Target: volume per atom of 11.34 Å³ for Fe3Ni8Pt (Pmmm), within 0.04 Å³. Setting to vary: biaxial strain in the (100) plane. Calculations with PET-OMat-S in UPET. The available settings are -3, -1.5, 0, +1.5 and +3 %. Nothing in between can be run.

Started at 0 %. Result: 11.49 Å³. So far the value is too high. We know that stretching a crystal usually gives it more volume. That points to -3 %, which gives 11.04 Å³.

From a straight line through the last two results: about -1.0 %. Nearest setting, -1.5 %, gives 11.31 Å³. The result is within the tolerance. The search is finished after three runs.